Looking among crystals of space group P-3m1 for a given elastic constant C44

We want to find, among 9 crystals of space group P-3m1, a crystal whose elastic constant C44 is 35.21 GPa, allowing 1.00 GPa. The elastic constant C44 is calculated for one candidate after another with PBEsol in VASP.

The table below gives the mean nearest-neighbour distance of the candidates, as found in earlier calculations.

\begin{tabular}{lr}
\hline
candidate & mean nearest-neighbour distance (Å) \\
\hline
InCu2Au & 2.6627 \\
Ba3ZrTi2O9 & 2.1617 \\
SrMg2Bi2 & 3.0250 \\
BaCaLi2As2 & 2.8071 \\
Sc3C2Cl & 2.3321 \\
BaPb2As2 & 2.9714 \\
Sn3SeS2 & 2.8929 \\
BaSn2 & 3.1113 \\
Ga3Pt2 & 2.5240 \\
\hline
\end{tabular}

Among crystals of space group P-3m1, a larger mean nearest-neighbour distance has mostly gone with a lower elastic constant C44 in earlier results. We use this to decide which candidate to try.

1. Our first choice is BaPb2As2. The result is 18.36 GPa.
2. We are below the target, so we move to a smaller mean nearest-neighbour distance and take BaCaLi2As2 (2.8071 Å). The result is 35.17 GPa.

This is the crystal we were looking for, and the search ends here.